This entry determines, by SCAN calculations in VASP 6.6.1, the share of S replaced by Se at which ScS (rock salt) attains a density of states near the Fermi level of 0.53 states/eV per atom within 0.01 states/eV per atom. The structures used here had been relaxed beforehand with PBEsol, not with the method of the calculations themselves. Calculations can be done at 0, 25, 50, 75 and 100 % and at no other settings.

Beginning with 0 %, I get 0.47 states/eV per atom. I began at an extreme setting, and the value came out too low. That leaves the settings on a single side, and of these I take 50 % next. The result is 0.51 states/eV per atom. Drawing a straight line through the two latest results, I expect the target at roughly 75 %. The nearest setting I can use is 75 %. It gives 0.53 states/eV per atom. With this value inside the tolerance, the search is complete after three runs.